### Finding the biaxial strain in the (010) plane that gives AlCo (C2/m) a target strain normal to the plane

Target: a strain normal to the plane of -1.5 % for AlCo (C2/m), within 0.1 %. The biaxial strain in the (010) plane is varied in PBE runs with VASP 6.6.1. We can run at -2, -1, +1 and +2 % only.

First run at -1 %: 0.7 %. Because a crystal that is stretched in a plane usually gets thinner across it, a value that is too high points to +1 % as the next setting. It gives -0.7 %. The linear estimate from the last two runs is about +2.1 %, so the next run is at +2 %, the nearest setting: -1.5 %. That is close enough to the target of -1.5 %, and the search stops after three runs.